Pressure needed to reach a target Fermi velocity in NiSnPF (P4/mmm)

We look for the pressure at which the Fermi velocity of NiSnPF (P4/mmm) equals 2.650 ×10⁵ m/s, allowing a tolerance of 0.020 ×10⁵ m/s. The answer comes from calculations with PBE in Quantum ESPRESSO. The runs were limited to 0, 4, 8 and 12 GPa, and any answer has to be chosen from among these settings.

We begin at 0 GPa, where the calculation gives 2.300 ×10⁵ m/s. Run one used an extreme setting and fell short of the target. With only one direction left to try, 8 GPa came next and gave 2.553 ×10⁵ m/s. A straight line through the last two runs reaches the target at about 11.1 GPa. The nearest available setting is 12 GPa, which gives 2.654 ×10⁵ m/s. That result is close enough to the target of 2.650 ×10⁵ m/s, and no further runs are needed.